The shear strain between [110] and [001] that brings Al2SbP (P-4m2) to a chosen band gap

The band gap of Al2SbP (P-4m2) should come to 0.547 eV, within 0.003 eV. The question is which shear strain between [110] and [001] achieves this, and PBEsol calculations in SIESTA settle it. Runs were possible at a fixed set of values, namely 0, +1.2, +2.4 and +3.6 %.

A first run at 0 % returns 0.555 eV.

The first result, from an end of the range, was too high. All remaining settings lie on one side of it. The next choice is +2.4 %. That run returns 0.521 eV.

Between 0 % and +2.4 %, the value crosses the target. The next step is +1.2 %, within that interval. It returns 0.547 eV.

That is within the tolerance, so the search ends here.